The goal is a lattice parameter b of 4.308 Å for Cd5TeSeS3 (Imm2), with a tolerance of 0.007 Å, and the setting we vary is the pressure. Each run is a vdW-DF calculation in SIESTA 5.4.2. We can only run the calculation at a fixed set of settings, namely 0, 2, 4, 6 and 8 GPa.

We start at 2 GPa and get 4.344 Å.

The value so far is too high. We know that pressure usually shortens the lattice parameters, so the next setting should lie on the side that corrects this. That points to 6 GPa, which gives 4.272 Å.

A straight line through the last two results hits the target at roughly 4.0 GPa. The nearest setting to that is 4 GPa, which gives 4.304 Å.

This is close enough to the target of 4.308 Å, and we can stop.